To settle which pressure yields a volume per atom of 10.834 Å³ for NbC (rock salt), within 0.010 Å³, a series of PBEsol calculations was run in VASP 6.6.1. Because runs can only be performed at 0, 2.5, 5 and 7.5 GPa, the question comes down to choosing among these settings.

A first calculation at 0 GPa yields 11.001 Å³.

So far the result is too high. Physics offers a guide here: pressure lowers the volume per atom. Following that hint, the next run uses 2.5 GPa and yields 10.917 Å³.

A linear estimate from the last two runs points to roughly 5.0 GPa, so the next run uses the nearest available setting, 5 GPa, and yields 10.836 Å³.

That falls inside the tolerance, which brings the search to a close.